The Fermi velocity of crystals that contain fluorine and the search for a set value

Goal: a Fermi velocity of 5.294 ×10⁵ m/s, within 0.200 ×10⁵ m/s. Candidates: 9 crystals that contain fluorine. Method: rev-vdW-DF2 in VASP 6.6.1, one candidate per run. Each candidate's mean nearest-neighbour distance has been calculated before. The values are listed below.

| candidate | structure | mean nearest-neighbour distance (Å) |
|---|---|---|
| HgF | wurtzite | 2.4332 |
| AuF | I4/mmm | 2.4115 |
| CuF | I4/mmm | 2.1688 |
| SnPbNF | Pmm2 | 2.2748 |
| Co2NF | R3m | 1.8642 |
| HgF | zinc blende | 2.4329 |
| AgF | I4/mmm | 2.3879 |
| SnPbPF | Amm2 | 2.6361 |
| SnPbAsF | Amm2 | 2.7299 |

Earlier results for crystals that contain fluorine give a useful rule. A larger mean nearest-neighbour distance mostly comes with a higher Fermi velocity. So the mean nearest-neighbour distance guides the choice.

The search begins with CuF, which gives 1.838 ×10⁵ m/s. This is too low. So the next crystal should have a larger mean nearest-neighbour distance. We take SnPbPF, with mean nearest-neighbour distance 2.6361 Å. It gives 4.816 ×10⁵ m/s. From a straight line through the two most recent points, a mean nearest-neighbour distance of about 2.7111 Å is expected to meet the target. Among those left, SnPbAsF (2.7299 Å) is nearest, and its result is 5.204 ×10⁵ m/s. That matches the target. The search stops here.